## Finding the pressure that sets the c-axis product of resistivity and mean free path of NiAs (NiAs type)

For NiAs (NiAs type), we search for the pressure that gives a c-axis product of resistivity and mean free path of 7.882 ×10⁻¹⁶ Ω m² within 0.006 ×10⁻¹⁶ Ω m². The runs use PBE in VASP 6.6.1. Calculations are available only at 0, 2.5, 5 and 10 GPa.

We start at 0 GPa. This gives 7.787 ×10⁻¹⁶ Ω m².

The search began at an end of the available settings. That result falls short of the target. The next candidate is 5 GPa, on the only side left. It yields 7.886 ×10⁻¹⁶ Ω m².

This is within the tolerance of the target, so the search stops.